We searched for the strain along [100] under uniaxial stress that brings the maximum zone-centre phonon frequency without LO shift of BaTiO3 (P4mm) to 542.41 cm⁻¹ within 2.00 cm⁻¹, using r2SCAN in VASP. Runs are available only at -2, -1, 0, +1 and +2 %.

Starting at 0 %, we obtain 530.08 cm⁻¹. Since the value is too low and one run leaves the direction open, we test -1 % and get 537.96 cm⁻¹. From a straight line through the last two runs, the estimate is -1.6 %. The run at -2 %, nearest to it, gives 548.20 cm⁻¹. The search ends without a match. The target, 542.41 cm⁻¹, lies between the results for the neighbouring settings -2 % and -1 %, yet both miss it by more than the tolerance. -1 % comes closest, at 537.96 cm⁻¹. Linear interpolation puts the target near -1.4 %.

All runs, in the order made:

```
strain (%)  max. phonon at Γ, no LO shift (cm⁻¹)
0                                         530.08
-1                                        537.96
-2                                        548.20
```